For Mg2Zn3CdO6 (P3m1), the biaxial strain in the (11-20) plane is sought at which the minimum direct gap equals 2.622 eV to within 0.020 eV. The runs were made in the unnamed code with HSE03. Prior to these calculations, all structures were relaxed with PBEsol. The runs are limited to -2.4, -1.2, 0, +1.2 and +2.4 %, and no other settings can be calculated.

A first run was made at 0 %, giving 2.779 eV. The result is too high. Since one run does not show which way to go, a second run was made at +2.4 %, giving 2.476 eV.

According to a straight line through the last two points, the target lies at about +1.2 %. A run at the nearest setting, +1.2 %, yielded 2.630 eV. The value is accepted, since it falls within the tolerance of the target. The search ends after three runs.